# Required biaxial strain in its plane for a given electron affinity of WMoS4 (single layer)

I want to know at what biaxial strain in its plane the electron affinity of WMoS4 (single layer) comes to 4.9 eV, within 0.1 eV, and I determine this from PBEsol calculations run in GPAW 26.7.0. Runs are available only at 0, +1.5, +3 and +6 %.

A first calculation at 0 % yields 4.0 eV. I began at one end of the available settings. The value was too low, so the only settings left to try were on one side, and I continued with +3 %. It gave 4.5 eV.

A straight line through the last two runs reaches the target at about +5.4 %. The nearest available setting is +6 %, which gives 4.9 eV. This value is acceptable, and I stopped the search.